The question here is at which biaxial strain in the (0001) plane the maximum zone-centre phonon frequency without LO shift of CuCl (wurtzite) reaches 257 cm⁻¹, within 2 cm⁻¹. Calculations with PBEsol in GPAW 26.7.0 are used to answer it. Calculations are available only at the following settings: -3, -1.5, 0, +1.5 and +3 %.

A first calculation at 0 % yields 274 cm⁻¹.

The value is above the target, but a single run does not show the direction, so we try −3 % next and obtain 292 cm⁻¹.

Drawing a straight line through the two most recent results, the target lies at roughly +2.8 %. At the nearest setting, +3 %, the result is 257 cm⁻¹.

That is close enough to the target of 257 cm⁻¹, and the search stops.

For reference, all of the runs discussed so far are collected in the following table in the order in which they were made.

\begin{tabular}{lr}
\hline
strain (\%) & max. phonon at Γ, no LO shift (cm⁻¹) \\
\hline
0 & 274 \\
-3 & 292 \\
3 & 257 \\
\hline
\end{tabular}